# Selecting a crystal by estimated Vickers hardness among crystals of space group R3m that contain arsenic

Here, 12 crystals of space group R3m that contain arsenic are candidates, and the task is to find one whose estimated Vickers hardness is 3.4 GPa, within 0.1 GPa. Estimated Vickers hardness is calculated for each in turn with PET-OMAD-S in UPET.

Each candidate's volume per atom, known from earlier calculations, is given in the following table.

```
candidate     volume per atom (Å³)
InBSbAs                      22.78
InBAs2                       20.35
In5As3P2                     27.08
Ga5AsP2N2                    16.85
Ga7As5P2                     21.93
GaIn3As2P2                   25.46
B4Sb2AsP                     15.13
Al4As2PN                     18.89
Ga2In3Sb4As                  30.86
Ga4In3Sb2As5                 26.76
GaIn4SbAs4                   28.31
Al7SbAs5P                    23.32
```

The choice is guided by earlier results for crystals of space group R3m that contain arsenic: those with a larger volume per atom mostly have a lower estimated Vickers hardness.

Starting with B4Sb2AsP, the estimated Vickers hardness comes out as 12.6 GPa. Too high. Next comes Ga2In3Sb4As, whose volume per atom is larger at 30.86 Å³, and it gives 3.4 GPa. This meets the target: Ga2In3Sb4As gives 3.4 GPa, after two runs.